Task: among 11 crystals of space group P4/mmm that contain oxygen, find one with a bulk modulus of 158.30 GPa, within 5.00 GPa. I compute one candidate at a time, using SevenNet-l3i5 in SevenNet. Earlier calculations give the formation energy of each candidate:

\begin{tabular}{lr}
\hline
candidate & formation energy (eV/atom) \\
\hline
KNb2BiO6 & -2.0266 \\
Ba2GePbO6 & -1.8778 \\
CaSn2PbO6 & -1.7061 \\
BaHf2PbO6 & -2.9592 \\
NaLaTi2O6 & -3.0419 \\
Y2TiAlO6 & -3.0519 \\
Ca6GeSnO2 & -1.5985 \\
Ba2RuPbO6 & -1.6694 \\
NaAgO & -0.7115 \\
Ba3ZrSn2O9 & -2.5406 \\
ZrGe2SnO6 & -1.4540 \\
\hline
\end{tabular}

My choice follows earlier results for crystals of space group P4/mmm that contain oxygen, in which the bulk modulus is mostly lower where the formation energy is higher. Ba2RuPbO6 comes first. It gives 106.97 GPa. Below target. The next choice is Ba3ZrSn2O9, with a lower formation energy of -2.5406 eV/atom, giving 143.14 GPa. The last two results, joined by a straight line, point to a formation energy of about -2.9057 eV/atom. I pick BaHf2PbO6, at -2.9592 eV/atom, and get 160.14 GPa. This crystal fits, which ends the search.